Here we search 10 crystals that contain antimony for one whose longitudinal speed of sound comes to 3.7 km/s within 0.1 km/s. Calculations with PBE in the unnamed plane-wave code are run for one candidate at a time.

Here are the candidates with their mean atomic mass, which is known in advance.

\begin{tabular}{lr}
\hline
candidate & mean atomic mass (u) \\
\hline
AgSbO3 (Fd-3m) & 55.53 \\
Al4SbAs2P (Amm2) & 51.31 \\
In4SbAsP2 (R3m) & 89.74 \\
Ga2InSbAs2 (P3m1) & 87.64 \\
Ba2LaSbO6 (C2/m) & 63.13 \\
GaInSb2 (R3m) & 107.02 \\
KSbO3 (R-3) & 41.77 \\
ScPb2SbO6 (P4/mmm) & 67.71 \\
Li2MgSb (P4/mmm) & 39.99 \\
In2SbP (R-3m) & 95.59 \\
\hline
\end{tabular}

Our choice was guided by earlier results for crystals that contain antimony, which show that those with a higher mean atomic mass mostly have a lower longitudinal speed of sound. The first candidate is Ba2LaSbO6, and its longitudinal speed of sound comes out as 5.1 km/s. The result is above the target. Following the rule of thumb, we turn to a higher mean atomic mass and try GaInSb2 (107.02 u), which gives 3.6 km/s. This crystal fulfils the target of 3.7 km/s. It is the one we were looking for, found after two runs.